Tuning the transverse strain of Al5P4N (Imm2) by strain along [010] under uniaxial stress

At which strain along [010] under uniaxial stress does the transverse strain of Al5P4N (Imm2) reach -0.238 %, within 0.050 %? We answer this with calculations using PBE in VASP. The available settings are -1.6, -0.8, +0.8 and +1.6 %. Values between them cannot be run.

We start at -1.6 %. The result is 0.451 %. At this point the result is too high. It is known that a crystal that is stretched in one direction usually shrinks across it. Applying this, the next setting is +0.8 %, and the run gives -0.230 %. The result meets the target of -0.238 % within the tolerance. The search stops here.